We look for the biaxial strain in the (001) plane that brings the mean nearest-neighbour distance of Ba2CaTi3O9 (P4/mmm) to 2.141 Å, to within 0.001 Å, with PBE calculations run in Quantum ESPRESSO. Runs can be done only at 0, +0.5, +1 and +1.5 %.

A first calculation at 0 % yields 2.136 Å. So far the result is too low, and stretching a crystal usually moves its atoms apart. The search therefore moves to +1 % and obtains 2.146 Å.

The linear estimate from the last two runs is about +0.50 %, so the next run is at +0.5 %, the closest available setting: 2.141 Å. The result is close enough to 2.141 Å, and the search ends here.